Finding the strain along [001] under uniaxial stress that gives ScInN2 (P4/mmm) a chosen band gap

This search looks for the strain along [001] under uniaxial stress that gives ScInN2 (P4/mmm) a band gap of 1.34 eV. The tolerance is 0.01 eV. Each run uses HSE03 in the unnamed code. The geometries were not relaxed in these runs. They had been relaxed with PBEsol before. Settings are fixed in advance. They are 0, +1, +2 and +3 %, and runs are possible at these only.

A first calculation at 0 % gives 1.49 eV. No setting lies past the one used first. That first value was too high. The search can therefore move in one direction only. It moves to +1 %, which gives 1.44 eV. A linear estimate from the last two runs points to about +3.0 %. The closest setting that can be used is +3 %. The result there is 1.34 eV. The target is met. The search ends here, after three runs.